Screening crystals that contain oxygen for a target band gap

This search covers 9 crystals that contain oxygen. The target is a band gap of 2.475 eV, within 0.100 eV. PBEsol+D3(BJ)+U calculations in VASP 6.6.1 are run for one candidate at a time. The atomic positions and cell shapes were taken from a prior PBE relaxation. The table below lists the mean atomic mass of each candidate, which is already known.

```
candidate,structure,mean atomic mass (u)
GdGa3O6,R3,46.2
Mg3Cu2O5,Immm,28.0
LaAgO2,R-3m,69.7
Mg3Sn2O5,Immm,39.0
Ga3InO6,R3,42.0
LaAuO2,R-3m,92.0
AlCuSnO4,Imma,39.0
LaCuO2,R-3m,58.6
Sr2InCu3O7,Pmmm,45.6
```

Earlier results for crystals that contain oxygen show that those with a higher mean atomic mass mostly have a larger band gap. This trend guides the choice of candidates.

The search begins with Mg3Sn2O5, which gives a band gap of 0.000 eV. The result falls short of the target. So we choose LaCuO2, whose mean atomic mass is higher at 58.6 u. Its result is 3.131 eV. The value is above the target. The next candidate needs a lower mean atomic mass. GdGa3O6 has 46.2 u and gives 2.413 eV. The tolerance is met by this crystal. The search took three runs in total.